We sought to identify which of 9 crystals that contain silver has a formation energy of -0.18 eV/atom, to within 0.04 eV/atom, by calculating the formation energy of one candidate at a time with PBEsol in GPAW 26.7.0.

The volume per atom of each candidate, as obtained in earlier calculations, appears in the table below.

| candidate | volume per atom (Å³) |
|---|---|
| Ag2Au3Pt4Sn3 (P-3m1) | 17.45 |
| LaAgSO (P3m1) | 21.46 |
| InAg2Ge (Heusler) | 18.92 |
| CdAg2Sn (Heusler) | 19.61 |
| CuAgSn2 (P-3m1) | 20.33 |
| MnAgPtSn (F-43m) | 16.60 |
| AlAg2Sn (P-6m2) | 20.34 |
| CaZnAg (C2/m) | 21.16 |
| CsAgGe2Cl6 (P4/mmm) | 26.86 |

Among crystals that contain silver, earlier results show that a larger volume per atom generally goes with a lower formation energy. This trend guided the choice of candidates.

The initial candidate was LaAgSO, whose formation energy came out at -1.75 eV/atom. With the result below the target, the search moved to MnAgPtSn, whose volume per atom is smaller at 16.60 Å³, and obtained -0.10 eV/atom. Joining the last two results by a straight line gives a volume per atom of approximately 16.84 Å³ for the target. The candidate nearest to this, Ag2Au3Pt4Sn3 (17.45 Å³), returned -0.17 eV/atom. As the value lies within the tolerance, this is the crystal sought, found after three runs.